Search over pressure for GeO2 (Pa-3), target mean nearest-neighbour distance 1.9172 Å within 0.0010 Å, using PBEsol in the unnamed plane-wave code. Choice of setting is restricted to 0, 3, 6 and 12 GPa.

First run at 0 GPa: 1.9249 Å. Value too high. Because pressure usually brings the atoms closer together, the search moves to 6 GPa. Result: 1.9109 Å. A straight line through the last two results points to about 3.3 GPa. 3 GPa is the nearest setting and gives 1.9177 Å. The target of 1.9172 Å is met within tolerance, so the search stops here.